Using UPET with PET-OMat-S, 11 crystals that contain silicon are screened one at a time for a density of 5.170 g/cm³, within 0.300 g/cm³.

The mean atomic mass of every candidate is already known and is listed below.

<table>
<tr><th>candidate</th><th>mean atomic mass (u)</th></tr>
<tr><td>MnNi2Si (P4/mmm)</td><td>50.10</td></tr>
<tr><td>Ni2RuSi6 (P-3m1)</td><td>43.00</td></tr>
<tr><td>CoNiRuSi6 (Imm2)</td><td>43.02</td></tr>
<tr><td>Si5Ge (P31m)</td><td>35.51</td></tr>
<tr><td>SiGeSn2 (Fmm2)</td><td>84.53</td></tr>
<tr><td>NaSi5 (P-42_1m)</td><td>27.24</td></tr>
<tr><td>ZnSiAsP (Cc)</td><td>49.84</td></tr>
<tr><td>SiSe2 (I-42d)</td><td>62.01</td></tr>
<tr><td>FeRuSi4 (Pmma)</td><td>44.88</td></tr>
<tr><td>CaZrIr6Si4 (P6/mmm)</td><td>116.41</td></tr>
<tr><td>CoPt3Si4 (Cm)</td><td>94.56</td></tr>
</table>

Earlier results for crystals that contain silicon show that those with a higher mean atomic mass mostly have a higher density. This guides the choice of candidates.

Run 1: MnNi2Si, with 7.115 g/cm³. Too high. Moving to a lower mean atomic mass, the next candidate is Si5Ge (35.51 u), which gives 2.822 g/cm³. On a linear estimate, the target corresponds to a mean atomic mass of about 43.49 u. Running CoNiRuSi6, the closest remaining candidate at 43.02 u, gives 5.168 g/cm³. That matches the target of 5.170 g/cm³, and the search ends after three runs.